## Finding the biaxial strain in the (001) plane at which NbMoSi2Ge2 (Pm) attains a chosen mean nearest-neighbour distance

The aim here is to find at which biaxial strain in the (001) plane the mean nearest-neighbour distance of NbMoSi2Ge2 (Pm) comes to 2.590 Å, within 0.002 Å. I answer this with PET-OMat-S calculations in UPET 0.3.1. Calculations can be carried out only at the following settings: -1.5, -0.75, 0, +0.75 and +1.5 %.

The first run, at 0 %, gave 2.580 Å. It is known that stretching a crystal usually moves its atoms apart. As my value so far was too low, I moved to +1.5 %, where the calculation gave 2.599 Å. A linear estimate from the last two runs places the target near +0.79 %. I therefore ran at +0.75 %, the closest setting available, and obtained 2.589 Å. The result agrees with the target within the tolerance, and the search was complete after three runs.